Here the task is to find which share of Ge replaced by Si gives LiFe3Co3Ge4 (R3m) an elastic constant C12 of 131.1 GPa, within 1.0 GPa, and PET-OMat-S calculations in UPET do the work. We're limited here, because the only settings available for a run are 25, 50, 75 and 100 %.

Our opening run at 100 % yields 137.7 GPa.
The first run lay at the limit of the available settings, and its value is too high. Of the settings left, 50 % is taken next. The result is 120.2 GPa.
The linear estimate from the last two runs is about 81 %. We take 75 %, as close as we can get, which gives 131.4 GPa.
So we have hit the target of 131.1 GPa within the tolerance, and it took three runs in total.